Search over biaxial strain in the (0001) plane for Si4PbC5 (R3m): the density should come to 5.251 g/cm³ within 0.020 g/cm³. Calculations: PBE+D3, CP2K. Calculations can be done at -1.2, 0, +1.2 and +2.4 % only.

Initial setting 0 % gives 5.358 g/cm³. Current value: too high. It is known that stretching a crystal usually lowers its density. This points to +1.2 % as the next setting, and it gives 5.245 g/cm³. That lies close enough to the target of 5.251 g/cm³, and the search stops here after two runs. Interpolated, the setting for exactly 5.251 g/cm³ is about +1.14 %.